Here the candidates are 11 crystals of space group R3m, and the target is a band gap of 0.945 eV within 0.100 eV. We compute it with LDA in Quantum ESPRESSO 7.5 for one crystal at a time. Previous calculations have already given the formation energy of all candidates, summarised below.

| candidate | formation energy (eV/atom) |
|---|---|
| Al2Ga2In3P7 | -0.351 |
| InBP2 | 0.131 |
| HfTi4CN4 | -1.936 |
| BaSrCuBrO2 | -2.302 |
| Cs2Ga2Br3F3 | -2.038 |
| YSc2In2N5 | -1.349 |
| MgPbSe2 | -0.699 |
| Al2Ga2InAs5 | -0.335 |
| Be3CdSe3S | -0.737 |
| Au3Pt4 | 0.025 |
| LiAlPBr | -0.308 |

Earlier results for crystals of space group R3m show that those with a higher formation energy mostly have a smaller band gap. We use this to decide which candidate to try next.

The first candidate is Au3Pt4, and its band gap comes out as 0.000 eV. The result is below target, so Be3CdSe3S, with a lower formation energy of -0.737 eV/atom, is next. It gives 2.477 eV. Drawing a straight line through the last two results, we expect the target at a formation energy of roughly -0.266 eV/atom. We take LiAlPBr (-0.308 eV/atom) and obtain 0.000 eV. The linear estimate through the last two points is a formation energy of about -0.472 eV/atom. We calculate Al2Ga2In3P7, whose formation energy of -0.351 eV/atom is closest, and get 0.888 eV. The answer is Al2Ga2In3P7: its result, 0.888 eV, meets the target. In total, four runs were needed.